**Finding a crystal with a given work function among films with (101) faces that contain platinum**

Among 8 films with (101) faces that contain platinum, we looked for one with a work function of 5.43 eV, allowing 0.02 eV, and evaluated the candidates one by one with PBE in VASP.

For each candidate the mean nearest-neighbour distance is already known from earlier calculations:

| candidate | crystal structure | film | mean nearest-neighbour distance (Å) |
|---|---|---|---|
| FeNi2Pt(101) | – | 8 Å, Pt at the surface | 2.505 |
| Pd3Pt5Rh2(101) | – | 11 Å, Rh at the surface | 2.750 |
| Al10Cu3Pt2(101) | – | 10 Å, Pt at the surface | 2.501 |
| Au2Pd3Pt5(101) | – | 11 Å, Au at the surface | 2.756 |
| CoPt(101) | P4/mmm | 6.5 Å | 2.601 |
| PdPt(101) | P4/mmm | 11.4 Å | 2.764 |
| Ni2Pd3Pt5(101) | – | 11 Å, Ni at the surface | 2.679 |
| Pt2Si(101) | I4/mmm | 9.8 Å | 2.419 |

The choice is guided by earlier results for films with (101) faces that contain platinum, in which a larger mean nearest-neighbour distance mostly came with a larger work function.

For Ni2Pd3Pt5(101), the first candidate, the work function is 5.31 eV.

Too low, so a larger mean nearest-neighbour distance was needed next. Pd3Pt5Rh2(101), with a mean nearest-neighbour distance of 2.750 Å, yields 5.43 eV.

With this the target of 5.43 eV is met within the tolerance, and this crystal is the answer.